The task is to find the pressure at which BiAsPI (P3m1) has a lattice parameter c of 24.540 Å, within 0.020 Å. The calculations are carried out with PBEsol in VASP 6.6.1. Calculations are possible at 0, 0.5, 1 and 2 GPa, but not at any setting in between.

The first run, at 0 GPa, gives 24.645 Å. At this stage the value is too high. We know that pressure usually shortens the lattice parameters, so we move to 1 GPa and obtain 24.420 Å. A linear estimate from the last two runs puts the target at about 0.47 GPa. The nearest setting we can use is 0.5 GPa, giving 24.529 Å. This result is close enough to the target, so no further runs are needed.